# Determination of the biaxial strain in the (001) plane required for a target mean nearest-neighbour distance in BaSn2PbO6 (Amm2)

Calculations at the PBE level with GPAW 26.7.0 were used to find the biaxial strain in the (001) plane for which the mean nearest-neighbour distance of BaSn2PbO6 (Amm2) equals 2.178 Å to within 0.001 Å. Runs can be performed only at the settings -1.6, -0.8, 0, +0.8 and +1.6 %, and no intermediate values are accessible.

The search was started at +0.8 %, where 2.188 Å was found.

The value obtained so far was too high. Since stretching a crystal usually moves its atoms apart, the search moved to −0.8 %, which gave 2.178 Å. With this value, the target is reproduced within the tolerance, and the search was terminated.